We look for the biaxial strain in its plane that brings the electron affinity of BiSbTe3 (single layer) to 4.870 eV (tolerance 0.020 eV), calculating with PBEsol in GPAW. Only the settings 0, +0.8, +1.6 and +3.2 % are available for runs.

We start at 0 % and obtain 4.393 eV.
Since the first run already sat at the end of the range and fell short of the target, only settings on one side are left. Next is +0.8 %: 4.521 eV.
The last two runs, joined by a straight line, point to about +2.98 %. The closest setting we can use is +3.2 %, giving 4.878 eV.
With this result inside the tolerance, the search is complete.